The target is a pressure of -10 GPa for MoP (P-6m2), with a tolerance of 1 GPa, and the setting to be varied is the biaxial strain in the plane normal to [001]. The calculations are done with PBE in the unnamed code. Runs can be carried out only at -3.12, -1.94, -1.54 and +4.94 %, so the answer has to be found among these settings.

As a starting point, a run at -1.54 % yields 4 GPa. Stretching a crystal lowers the pressure in it, as is known from physics. With the current value too high, this fixes the side on which the next setting lies, and +4.94 % was therefore run. Its result was -10 GPa. This is close enough to the target to end the search, which took two runs in total.